The task is to pick out, from 10 crystals of space group I422, a crystal whose formation energy is -0.0825 eV/atom within 0.0200 eV/atom. Candidates are run one after another with PET-OMAD-S in UPET. From previous calculations, the mean nearest-neighbour distance of each candidate is as follows.

```
candidate	mean nearest-neighbour distance (Å)
Na4MgAu	3.0521
Na4MgCd	3.1775
V10SiPbB4	2.1802
KNaAl2Te4	2.8412
Al4CuIr	2.5493
PtRhPb4	2.9193
HgRhPb4	2.9832
GaIn3Te4	2.9850
Hf4ZnSi	2.7205
Al4CuPt	2.5648
```

Earlier results for crystals of space group I422 show that those with a larger mean nearest-neighbour distance mostly have a higher formation energy. Used this to choose the next candidate.

The first crystal calculated is Na4MgCd, giving 0.0226 eV/atom. Going to a smaller mean nearest-neighbour distance because the value is too high: GaIn3Te4, mean nearest-neighbour distance 2.9850 Å, result -0.2164 eV/atom. From a linear estimate the target should lie at a mean nearest-neighbour distance of about 3.0928 Å. The nearest candidate still untried is Na4MgAu, at 3.0521 Å, which gives -0.0891 eV/atom. This is the crystal sought (target -0.0825 eV/atom). Search stopped after three runs.